Among 11 crystals that contain silicon, I looked for one with a minimum direct gap of 1.11 eV, give or take 0.10 eV. Each candidate was calculated separately with optB88-vdW in SIESTA. Before these calculations, the structures had been relaxed with PBEsol, which is another method. These are the candidates, along with their mean atomic mass, which is already known:

| candidate | mean atomic mass (u) |
|---|---|
| LaNbSi2O8 (I-4m2) | 35 |
| BaSi2 (Pnma) | 64 |
| HfSiSn2O8 (P2/m) | 48 |
| Sc2TiSiO7 (Cm) | 25 |
| SiSeS (P1) | 46 |
| ZrHf2SiO8 (P-4m2) | 50 |
| Zr2HfSiO8 (I-42m) | 43 |
| SrSi2 (Pnma) | 48 |
| Sr4AlGa3Si4H4 (P3m1) | 44 |
| Si3N4 (P6_3/m) | 20 |
| Ba4AlGa3Si4H4 (P3m1) | 56 |

For crystals that contain silicon, earlier results suggest that those with a higher mean atomic mass mostly have a smaller minimum direct gap. That helps narrow down which candidate to try.

Zr2HfSiO8 comes first, at 4.44 eV.

Too high. Moving to a higher mean atomic mass, the next candidate is BaSi2 (64 u), which gives 0.81 eV.

The value falls short, so the search moves to a lower mean atomic mass. Ba4AlGa3Si4H4, with 56 u, comes out at 1.05 eV.

This one meets the target of 1.11 eV, so the search ends here after three runs.